# Locating a target maximum zone-centre phonon frequency without LO shift among crystals of four elements

To identify which of 13 crystals of four elements reaches a maximum zone-centre phonon frequency without LO shift of 373.13 cm⁻¹, within 20.00 cm⁻¹, the candidates are calculated in turn with PBE in CP2K 2026.2. For each candidate, the bulk modulus from earlier calculations is shown in the table.

```
candidate   structure  bulk modulus (GPa)
B3BiSbAs         P3m1               93.19
KSn2AsBr2       P-6m2               27.27
YZnGaO4           R3m              146.42
BaCa2Ti3O9       Cmmm              169.16
ReMoTe2C2        P2/m              143.28
Sr2NbSbO6      P4/mmm              116.65
AlGaCu2Se4      P-3m1               54.99
InSbAsN          P3m1               62.94
GaTlAsP           R3m               52.04
GaInAsN          Pmm2               80.54
AlIn3Sb2P2        R3m               47.56
ScInCu2O4       P-3m1              126.92
GaIn2Sb2As       Imm2               42.12
```

Earlier results for crystals of four elements show that a higher bulk modulus mostly goes with a higher maximum zone-centre phonon frequency without LO shift. This is used to guide the choice. A maximum zone-centre phonon frequency without LO shift of 320.13 cm⁻¹ is obtained for the first candidate, GaTlAsP. The result falls short of the target, and a candidate with a higher bulk modulus is therefore chosen, namely InSbAsN (62.94 GPa). It yields 430.33 cm⁻¹. Linear estimation from the last two results gives a bulk modulus of about 57.28 GPa. The nearest remaining candidate, AlGaCu2Se4 (54.99 GPa), is calculated and gives 365.83 cm⁻¹. The crystal sought is thus found after three runs.